**Li2S (antifluorite): setting the linear thermal expansion coefficient at 300 K by pressure**

The goal is the pressure at which Li2S (antifluorite) has a linear thermal expansion coefficient at 300 K of 14.03 ×10⁻⁶/K, to within 0.80 ×10⁻⁶/K. Runs use PBEsol in Quantum ESPRESSO. The calculations can be run at 0, 5, 10, 15 and 20 GPa and at no other settings.

The search begins at 15 GPa, with a result of 8.34 ×10⁻⁶/K. The result lies below the target. To find the direction, a second run at 20 GPa follows, giving 6.82 ×10⁻⁶/K. A linear estimate from the last two points puts the target near -3.7 GPa. We run at 0 GPa, the closest setting, and get 22.17 ×10⁻⁶/K. A straight line through the two latest runs hits the target near 10.6 GPa, so the next run is at 10 GPa. It gives 10.58 ×10⁻⁶/K. From a linear estimate the target lies at about 7.0 GPa. Running at the nearest setting, 5 GPa, yields 14.31 ×10⁻⁶/K. With this result inside the tolerance, the search is complete.